This brief searches 13 crystals of three elements for one whose effective hole mass is 2.0 mₑ, to within 0.2 mₑ. Each candidate is calculated in turn with HLE17, using VASP. The crystal structures had been relaxed with HSE06 before these calculations. Below, the band gap of each candidate is given as found in earlier calculations.

```
candidate	structure	band gap (eV)
Sc3Ga5N8	I-4m2	2.676
Au2MoO4	spinel	1.830
LaAuO2	Pnnm	2.092
HfPbN2	P4/nmm	1.218
ZnSiAs2	I-42d	1.332
Cs2PtCl6	Fm-3m	2.404
CaHfN2	P4/nmm	2.091
ZnSiP2	I-42d	2.341
ScAgS2	I-42d	2.311
Zr3TiO8	I-42m	3.429
Pb2TeSe	P4/mmm	0.908
InAgS2	I-42d	1.462
SbNO	I2_12_12_1	1.661
```

Earlier results indicate that, for crystals of three elements, the effective hole mass is mostly larger where the band gap is larger. The choice of candidates follows this pattern.

The first candidate is Sc3Ga5N8, and its effective hole mass comes out as 1.7 mₑ. Since the value is too low, we turn to Zr3TiO8, with a larger band gap of 3.429 eV. The result is 1.9 mₑ. The result is close enough to 2.0 mₑ, so this crystal is the one the search was looking for.